# Finding the biaxial strain in the (0001) plane at which Au5Pd3Sn8 (P-3m1) reached a chosen density

The task was to find the biaxial strain in the (0001) plane that brought the density of Au5Pd3Sn8 (P-3m1) to 10.847 g/cm³, within 0.020 g/cm³. Each run was a PET-MAD-S 1.6 calculation done in UPET. We restricted ourselves to -1.5, -0.75, 0, +0.75 and +1.5 %, because no calculations could be carried out at any other setting.

We began with a run at +1.5 %, which gave 10.533 g/cm³.

At this point the value was too low. We knew that stretching a crystal usually lowers its density, so we chose 0 % as the next setting, on the side that this pointed to. It gave 10.742 g/cm³.

A linear estimate from the last two runs put the target near -0.75 %. We used -0.75 %, the closest setting we could take, and obtained 10.833 g/cm³.

That was close enough, and the search ended here.